Our goal: tune the strain along [0001] under uniaxial stress until the minimum optical phonon frequency of AlN (wurtzite) comes to 232.2 cm⁻¹, to within 0.5 cm⁻¹. Each run is a PBEsol calculation done in VASP 6.6.1. The list of possible settings is short: -1.2, 0, +1.2 and +2.4 %. Nothing outside that list can be run.

Starting at +2.4 %, we get 229.9 cm⁻¹.

Since the first run sat at one end of the range and its value was already too low, there is only one direction left to go. So we move to +1.2 %, which gives 232.5 cm⁻¹.

That is within the tolerance of the target, so the search ends here.

Between the runs, we can interpolate: exactly 232.2 cm⁻¹ would come at about +1.34 %.